Which strain along [100] under uniaxial stress gives Nb8CN7 (C2/m) the wanted transverse strain

The target is a transverse strain of 0.282 % for Nb8CN7 (C2/m), within 0.030 %, and the setting to find is the strain along [100] under uniaxial stress. The runs used PET-OMAD-S in UPET 0.3.1. The available settings for runs are -1, -0.5, +0.5 and +1 %, and no others.

The first setting is +1 %. The result is −0.261 %. The value so far is too low. Since a crystal that is stretched in one direction usually shrinks across it, the next run was +0.5 %, which gave −0.131 %. The last two runs give a linear estimate of about −1.09 %. The next run is at −1 %, the nearest setting, and gives 0.267 %. That is close enough to 0.282 %, so no further runs are needed.